For LuF3 (P-3m1), the strain along [0001] under uniaxial stress yielding a band gap of 6.838 eV to within 0.006 eV is sought. PBE+D3 calculations with CP2K are used for this purpose. Runs could be performed at -3.6, -2.4, -1.2 and 0 % only.

The first run, at 0 %, gives 6.857 eV.
The value from the first run at an extreme setting was found to be too high, which left settings on one side only. -1.2 % was taken next and gave 6.825 eV.
No setting meets the tolerance. The neighbouring settings -1.2 % and 0 % give results either side of the target of 6.838 eV, but neither lies close enough. The nearer is -1.2 %, with 6.825 eV, and a straight line between the two results reaches 6.838 eV at about -0.7 %.